# Strain along [0001] under uniaxial stress required for a target transverse strain of Si3Ge (P3m1)

At which strain along [0001] under uniaxial stress does the transverse strain of Si3Ge (P3m1) reach 0.103 %, within 0.020 %? Calculations with PBE in CP2K answer this. Settings other than -1.6, -0.8, +0.8 and +1.6 % are not available.

The first run, at -1.6 %, gives 0.219 %.

Because a crystal that is stretched in one direction usually shrinks across it, a value that is too high calls for a move to +0.8 %. That setting gives -0.102 %.

By a straight line through the last two results, the target lies at about -0.73 %. Run at the nearest setting, -0.8 %: 0.107 %.

The target 0.103 % is met within the tolerance, which ends the search after three runs.